At which biaxial strain in the (010) plane does the density of Cu2SiS3 (Cmc2_1) reach 3.919 g/cm³, within 0.005 g/cm³? Calculations with r2SCAN in the unnamed plane-wave code answer this. The choice of setting is restricted to 0, +0.75, +1.5 and +2.25 %.

The first run, at 0 %, gives 3.987 g/cm³.

So far the value is too high, and stretching a crystal usually lowers its density. This points to +0.75 %, which gives 3.951 g/cm³.

The last two runs, joined by a straight line, reach the target at about +1.42 %. The run at +1.5 %, the nearest setting, yields 3.916 g/cm³.

This meets the target within the tolerance, and no further runs are needed.